Search among crystals of space group R3m that contain selenium for a target band gap

The question was which of 12 crystals of space group R3m that contain selenium came to a band gap of 0.66 eV, within 0.06 eV. Candidates were calculated one after the other with PBE in CP2K.

The mean atomic mass of each candidate was already known:

| candidate | mean atomic mass (u) |
|---|---|
| Zn5Te3Se2 | 87 |
| CrAgSe2 | 79 |
| Cd5Te3Se2 | 110 |
| Cd3PbTe2Se2 | 120 |
| LaFeSe3 | 86 |
| Mg2SeS | 40 |
| ScSb3Te2Se | 106 |
| CdHgTeSe | 130 |
| LiAlSe2 | 48 |
| NaBiSeS | 86 |
| MgCdSeS | 62 |
| Al3Fe3Se4O4 | 45 |

Guide for the choice: in earlier results for crystals of space group R3m that contain selenium, those with a higher mean atomic mass mostly had a smaller band gap.

First candidate: CdHgTeSe. Its band gap came out as 0.00 eV.

The last result was below the target. Next was ScSb3Te2Se, chosen for its lower mean atomic mass of 106 u, and it gave 0.00 eV.

Below target, so the search went to CrAgSe2, whose mean atomic mass of 79 u is lower. Result: 0.34 eV.

A linear estimate gave a mean atomic mass of about 54 u for the target. Among the remaining crystals, LiAlSe2 (48 u) came nearest. It gave 0.69 eV.

Its result lay within the tolerance, so this was the crystal looked for. The search ended after four runs.